Here we search for the biaxial strain in the (11-20) plane that gives ZnSnO3 (R3c) a density of 6.866 g/cm³, within 0.010 g/cm³, using PET-OMAD-S+D3(BJ) in UPET. The choice is limited to 0, +1, +2 and +3 %, the only settings at which runs can be made.

Start with +2 %: the result is 6.795 g/cm³. The current value is too low. Since stretching a crystal usually lowers its density, we choose 0 %, and the result is 6.945 g/cm³. Draw a straight line through the last two results: it hits the target near +1.1 %. The nearest setting we can use is +1 %, and it gives 6.869 g/cm³. That is close enough to the target of 6.866 g/cm³, and we are done after three runs.